This search goes through 12 crystals that contain strontium until one reaches a band gap of 1.8 eV within 0.2 eV. Calculations use PBEsol in VASP 6.6.1, one candidate at a time.

Previous calculations provide the volume per atom of every candidate, as listed below.

```
candidate,structure,volume per atom (Å³)
SrZrO3,cubic perovskite,14.1
SrTe,rock salt,36.2
NaSrCl3,Pna2_1,26.5
SrTe,WC type,36.6
Sr2PbSe3,Cmmm,33.0
SrTlF3,cubic perovskite,20.7
Rb3Sr,Cu3Au type,75.4
Sr2BiSb2,Immm,32.4
SrCl2,fluorite,27.6
SrO,NiAs type,16.9
SrO,rock salt,16.9
SrMg3O4,P4/mmm,11.8
```

Among crystals that contain strontium, a larger volume per atom has mostly gone with a smaller band gap in earlier results. The search uses this to pick candidates. First, SrTlF3 is calculated, giving a band gap of 4.3 eV. Too high. The next candidate, SrTe (WC type), has a larger volume per atom of 36.6 Å³ and gives 1.7 eV. With this result, the sought crystal is found and the search is complete.